# Screening films that contain nickel for a specified net spin moment per atom

Task: search 8 films that contain nickel for a net spin moment per atom of 0.68 μB within 0.04 μB, running BLYP in SIESTA 5.4.2 for one candidate at a time. Below, mean nearest-neighbour distance for each candidate, taken from earlier calculations.

```
candidate	film	mean nearest-neighbour distance (Å)
CoNiPt(0001)	12 Å, Pt at the surface	2.45
FeNiCu3(001)	11 Å, Fe at the surface	2.48
MnZnNi2(110)	8 Å, Mn at the surface	2.51
CoNi2(0001)	12 Å, Ni at the surface	2.45
FeCoNi(0001)	12 Å, Fe at the surface	2.45
CoNiCu(0001)	12 Å, Cu at the surface	2.45
ZnNi2Pt(110)	8 Å, Pt at the surface	2.53
Ni2Au3(111)	12 Å, Ni at the surface	2.75
```

For films that contain nickel, earlier results show that those with a larger mean nearest-neighbour distance mostly have a smaller net spin moment per atom, so the choice follows mean nearest-neighbour distance.

First, CoNiCu(0001). Its net spin moment per atom comes out as 0.76 μB.

The result is above the target, so we move to a larger mean nearest-neighbour distance and take FeNiCu3(001), at 2.48 Å. Result: 0.68 μB.

This crystal meets the tolerance and ends the search.